# Finding the biaxial strain in the (100) plane that gives SiGe2C (P-4m2) a chosen in-plane stress

At which biaxial strain in the (100) plane does the in-plane stress of SiGe2C (P-4m2) reach −5.37 GPa, within 0.50 GPa? This section answers the question with LAK calculations in VASP. The runs can only be made at the following settings: -2, -1, +1 and +2 %.

At +2 %, the first run gives a value of 4.71 GPa. We know that more stretching needs more tensile stress. With the current value too high, this points to −1 % as the next setting, which gives −2.79 GPa. The last two runs define a straight line, which crosses the target at about −2.0 %. At −2 %, the nearest available setting, the result is −5.69 GPa. With this result close enough to −5.37 GPa, the search ends after three runs.